Tuning the uniaxial stress of PtGe3TeSe3 (P4/mmm) by strain along [110] under uniaxial stress

The question is which strain along [110] under uniaxial stress brings the uniaxial stress of PtGe3TeSe3 (P4/mmm) to -0.693 GPa, within 0.200 GPa. Each run uses r2SCAN in VASP 6.6.1. Only the settings -2, -1, +1 and +2 % are available for runs.

A first calculation at -2 % yields -1.568 GPa. It is known that more stretching needs more tensile stress. With the current value too low, the next setting is -1 %, giving -0.776 GPa. The result lies within tolerance, and the search is complete after two runs.